Which of 8 films that contain oxygen has an ionisation energy of 9.099 eV, to within 0.200 eV? The ionisation energy is calculated for one candidate after another with LDA in SIESTA 5.4.2. Relaxation of the structures had been done with PBEsol before this step. Each candidate's band gap, taken from earlier calculations, appears in the following table.

<table>
<tr><th>candidate</th><th>crystal structure</th><th>film</th><th>band gap (eV)</th></tr>
<tr><td>Cd2SnO4(010)</td><td>Pbam</td><td>5.0 Å</td><td>0.88</td></tr>
<tr><td>SiGeN2O(010)</td><td>Cc</td><td>5.6 Å</td><td>2.06</td></tr>
<tr><td>HfO2(010)</td><td>P2_1/c</td><td>5.2 Å</td><td>2.29</td></tr>
<tr><td>GeO2(101)</td><td>rutile</td><td>4.8 Å</td><td>3.41</td></tr>
<tr><td>HfPbO3(001)</td><td>Pnma</td><td>8.7 Å</td><td>1.89</td></tr>
<tr><td>Li3Al2GaO6(100)</td><td>C2/m</td><td>8.7 Å</td><td>2.40</td></tr>
<tr><td>RbAuO(110)</td><td>I4/mmm</td><td>20.9 Å</td><td>1.47</td></tr>
<tr><td>NbGaO4(100)</td><td>C2/m</td><td>11.9 Å</td><td>3.16</td></tr>
</table>

Earlier results for films that contain oxygen show that those with a larger band gap mostly have a higher ionisation energy. This guides the choice among the candidates. Starting with HfO2(010), the calculation gives 4.012 eV. Since the result is too low, GeO2(101) is chosen next for its larger band gap of 3.41 eV, and it gives 9.087 eV. Being within the tolerance, this crystal concludes the search.